The question addressed here is which of 14 crystals of four elements reaches a minimum direct gap of 1.12 eV, allowing a deviation of 0.10 eV. Candidates were calculated singly with PBEsol in GPAW 26.7.0. The formation energy of each candidate is known from earlier calculations and is listed in the table below.

| candidate | structure | formation energy (eV/atom) |
|---|---|---|
| K2GaAgCl6 | Fm-3m | -1.3694 |
| Sr3ZrTi2O9 | P4/mmm | -3.2501 |
| AlIn2Cu3O6 | P-3m1 | -1.3792 |
| Cs4MgAs2Cl12 | R-3m | -1.5657 |
| Ba2SrTeO6 | R-3 | -2.4268 |
| Al8SbAs6P | Pmm2 | -0.3942 |
| BaCdCl2F2 | R-3m | -2.1151 |
| SrCaTi2O6 | I4mm | -3.2011 |
| AlGa3Ag4S8 | C2 | -0.5775 |
| TaPb2AsO6 | Amm2 | -1.7123 |
| K2Ca2BrCl5 | Cmmm | -2.2245 |
| Na2PNO6 | Pm | -1.4898 |
| Rb2SnPbI6 | P4/mmm | -1.0855 |
| K2NbSbO6 | P4/mmm | -2.1161 |

Earlier results for crystals of four elements show that those with a higher formation energy mostly have a smaller minimum direct gap. This tendency guides the choice of the next candidate.

For Sr3ZrTi2O9, the first candidate, the calculated minimum direct gap is 2.03 eV. To lower the result, a candidate with a higher formation energy is needed. Ba2SrTeO6, at -2.4268 eV/atom, gives 3.65 eV. The result for Ba2SrTeO6 does not follow the expected trend and moves away from the target. The formation energy is therefore only a partial guide, and further candidates are considered. The next candidate is AlGa3Ag4S8, selected for its higher formation energy of -0.5775 eV/atom, since the previous value was too high. Its result is 1.14 eV. Since the value is within the tolerance, this crystal is identified as the one sought, and no further candidates need to be examined.